Among 11 crystals of space group R-3m, one is sought whose minimum direct gap lies within 0.090 eV of 8.252 eV. Each candidate is calculated in turn with WC in Elk. Structural relaxation preceded these calculations and was done with PBE.

Known mean atomic mass of the candidates:

| candidate | mean atomic mass (u) |
|---|---|
| MgZnSe2 | 61.9 |
| KBiO2 | 70.0 |
| YGaN2 | 46.7 |
| Pb2SeS | 131.4 |
| InP | 72.9 |
| ScInN2 | 46.9 |
| GaAlN2 | 31.2 |
| ScGaN2 | 35.7 |
| AgHF2 | 36.7 |
| LiHF2 | 11.5 |
| Sr2NCl | 56.2 |

Earlier results for crystals of space group R-3m show that those with a higher mean atomic mass mostly have a smaller minimum direct gap. This guides the choice of candidates. The calculation of AgHF2, as first candidate, yields 1.663 eV. Below target. Next: LiHF2, lower mean atomic mass (11.5 u). Result: 8.238 eV. The result matches the target of 8.252 eV, so this crystal is the one looked for, found after two runs.